The task is to find the pressure at which Ta2C (CdI2 type) has a basal-plane product of resistivity and mean free path of 23.2 ×10⁻¹⁶ Ω m². A deviation of 0.1 ×10⁻¹⁶ Ω m² is allowed. Each run is a calculation with PBE, done in VASP. The runs can be done at 0, 5, 10, 15 and 20 GPa. No other settings are possible.

At 5 GPa, the first calculation gives 24.5 ×10⁻¹⁶ Ω m².

Too high. With one point we cannot tell which way to move. So we try 0 GPa. The result is 25.0 ×10⁻¹⁶ Ω m².

A linear estimate from the last two runs gives about 18.0 GPa. The nearest available setting is 20 GPa. There we get 23.2 ×10⁻¹⁶ Ω m².

This is within the tolerance, so the search ends.